**Finding the pressure at which TaNbS5 (Imma) reaches a target lattice parameter a**

Our aim is to find the pressure at which TaNbS5 (Imma) has a lattice parameter a of 4.8337 Å, within 0.0020 Å. To this end we carry out a series of PBE calculations in VASP 6.6.1. The calculations, however, can be carried out only at 0, 0.5, 1, 1.5 and 2 GPa, so any answer has to come from among these settings.

Our first run is made at 0 GPa and returns 4.8410 Å. So far the result is too high. Physics tells us that pressure usually shortens the lattice parameters, and following that hint we move to 1 GPa, where the value comes out at 4.8240 Å. A linear estimate from the last two runs places the target near 0.43 GPa. The nearest setting we can use is 0.5 GPa, and there the calculation gives 4.8324 Å. This meets the target of 4.8337 Å within the tolerance, which brings the search to an end.

The following table brings together the runs from the preceding discussion, arranged in the order in which they were done.

| pressure (GPa) | a (Å) |
|---|---|
| 0 | 4.8410 |
| 1 | 4.8240 |
| 0.5 | 4.8324 |